Finding the right biaxial strain in the (001) plane for a chosen mean nearest-neighbour distance in Ti3NbO8 (C2/m)

The question here is which biaxial strain in the (001) plane brings the mean nearest-neighbour distance of Ti3NbO8 (C2/m) to 1.950 Å, within 0.002 Å. We answer it with PBEsol calculations in Quantum ESPRESSO 7.5. The choice is limited to the settings that can actually be calculated, namely -2.4, -1.2, 0, +1.2 and +2.4 %.

To begin with, a run at −1.2 % gives 1.957 Å. The value so far is too high. Since stretching a crystal usually moves its atoms apart, the next setting to try is −2.4 %, which gives 1.950 Å. This is close enough to the target of 1.950 Å, and the search stops.